Which of 15 sheets that contain hafnium has a band gap of 0.49 eV, within 0.04 eV? The band gap is calculated for one candidate at a time with PBE+D3(BJ) in VASP.

Earlier calculations give the following mean nearest-neighbour distances for the candidates.

\begin{tabular}{lrr}
\hline
candidate & form & mean nearest-neighbour distance (Å) \\
\hline
ZrHfP2Cl2 & single layer & 2.5623 \\
ZrHf2TiBr4N4 & 2 layers & 2.2721 \\
Hf2SeS3 & single layer & 2.5583 \\
HfSnTe2S2 & single layer & 2.6569 \\
ZrHfSeS5 & single layer & 2.3818 \\
HfIN & single layer & 2.4434 \\
ZrHfTeSe3 & 3 layers & 2.7022 \\
HfW2MoSe4S4 & single layer & 2.4691 \\
HfVTe2Se2 & single layer & 2.6223 \\
Hf2TiS6 & 2 layers & 2.4727 \\
HfVTe4 & 2 layers & 2.7590 \\
ZrHfI2N2 & 2 layers & 2.4505 \\
HfTeS & turned 180°, Te over Te & 2.6490 \\
HfTiSe2S2 & single layer & 2.4963 \\
ZrHf3Se7S & 2 layers & 2.6273 \\
\hline
\end{tabular}

For sheets that contain hafnium, earlier results indicate that the band gap mostly falls as the mean nearest-neighbour distance rises: a larger mean nearest-neighbour distance usually means a smaller band gap. This informs the selection.

The first calculation, of ZrHfTeSe3, yields 0.00 eV.

Since the value is too low, HfVTe2Se2 follows, with its smaller mean nearest-neighbour distance of 2.6223 Å. The result is 0.00 eV.

Too low, so the search turns to a smaller mean nearest-neighbour distance, choosing Hf2TiS6 (2.4727 Å), which gives 0.51 eV.

This meets the target of 0.49 eV within the tolerance, so the crystal is the one looked for.